Problem: which of 8 crystals of space group P3m1 that contain selenium has a band gap of 0.56 eV, within 0.05 eV? I calculate the band gap with HSE06 in VASP 6.6.1, one candidate at a time. I took the crystal structures from earlier relaxations with PBEsol. Below is the mean atomic mass of every candidate, known before the search.

| candidate | mean atomic mass (u) |
|---|---|
| Hg4TeSe3 | 146 |
| Ge2SnSe3 | 83 |
| Hg3Te2Se | 156 |
| Cd4TeSe3 | 102 |
| BaTiSe3 | 84 |
| Ge2SnTe2Se | 100 |
| Cd3Hg3Se5S | 114 |
| Zn4TeSe3 | 78 |

In earlier results for crystals of space group P3m1 that contain selenium, the band gap is mostly smaller when the mean atomic mass is higher. This tells me which candidate to try.

My first choice is BaTiSe3, which gives 1.23 eV. The value is too high, so the next candidate is Cd3Hg3Se5S, with a higher mean atomic mass of 114 u. It yields 0.60 eV. That matches the target of 0.56 eV within the tolerance, so I stop here.